Here is our question. At which biaxial strain in the (111) plane does the density of Cs2AgBiBr6 (Fm-3m) reach 4.886 g/cm³, within 0.006 g/cm³? We answer it with PBEsol calculations in CP2K. Keep in mind that only a few settings are available. They are 0, +1, +2 and +3 %.

At +2 %, the first calculation yields 4.841 g/cm³. The current value is too low. Here the physics helps, since stretching a crystal usually lowers its density. The next setting is therefore +1 %. It gives 4.882 g/cm³. That is what we wanted. The target of 4.886 g/cm³ is reached within the tolerance, and the search ends after two runs.